### Searching crystals that contain selenium for a target minimum direct gap

Goal: find which of 8 crystals that contain selenium comes to a minimum direct gap of 0.769 eV, within 0.100 eV. I ran G0W0@PBEsol in VASP 6.6.1, one candidate after another. The crystal structures were relaxed with PBE before these calculations.

For each candidate the mean atomic mass is already known and given here.

```
candidate	structure	mean atomic mass (u)
Na3SbSe4	I-43m	63
Zn2SeS	P-4m2	60
Zn2SeS	P3m1	60
Mg2SeS	P-4m2	40
Pb2SeS	R-3m	131
Na3TaSe4	I-43m	71
BeSe	wurtzite	44
Li2Se	antifluorite	31
```

The choice follows a trend seen earlier among crystals that contain selenium, where a higher mean atomic mass mostly goes with a smaller minimum direct gap.

1. I started with Zn2SeS (P-4m2), which gives 2.391 eV.
2. Above the target, so I went to a higher mean atomic mass. Na3TaSe4 (71 u) gives 2.842 eV.
3. The result for Na3TaSe4 moved away from the target, against the rule of thumb, so mean atomic mass is not all that counts. I continued the search. Since the result is above the target, I picked Pb2SeS, with a higher mean atomic mass of 131 u. Its result is 0.823 eV.

That is close enough to 0.769 eV, so the search ends with this crystal.